Pd3PtSi4 (Cmc2_1): the share of Si replaced by Ge needed for a wanted volume per atom

At which share of Si replaced by Ge does the volume per atom of Pd3PtSi4 (Cmc2_1) reach 14.992 Å³, within 0.060 Å³? I answer this with PBEsol calculations in GPAW 26.7.0. I can run calculations only at the following settings: 0, 25, 50, 87.5 and 100 %.

At 50 %, the result is 15.290 Å³. The value is above the target. To find the direction, I run a second point at 100 %, which gives 15.903 Å³. Drawing a straight line through the last two results puts the target near 26 %. At 25 %, the nearest setting, I obtain 14.995 Å³. This result lies within the tolerance of the target, and I stop after three runs.